At what share of Al replaced by Hg does the lattice parameter b of AlCu (C2/m) come to 4.13 Å (within 0.01 Å)? To find out, we ran PET-OMat-S calculations in UPET. The available settings are 0, 5, 10 and 20 %, and no others can be run.

The first result, at 20 %, is 4.22 Å. With the first run at one end of the range and its value too high, the remaining choices all lie on one side. Running 10 % gives 4.18 Å. Right direction, but still short of the target. We continue to 0 % and get 4.10 Å. A linear estimate from the last two runs gives about 3.8 %. The nearest setting we can use is 5 %, and it gives 4.14 Å. With that, the result is inside the tolerance and no further runs are needed.